Find the pressure at which GePbAsP (R3m) has a mean nearest-neighbour distance of 2.42 Å, within 0.01 Å. The runs use PBE+D3(BJ) in VASP. The available settings are limited to 0, 2, 4 and 8 GPa.

A first run at 0 GPa yields 2.44 Å. With the value too high and given that pressure usually brings the atoms closer together, the search moves to 2 GPa. Result: 2.42 Å. This matches 2.42 Å within the tolerance, which ends the search.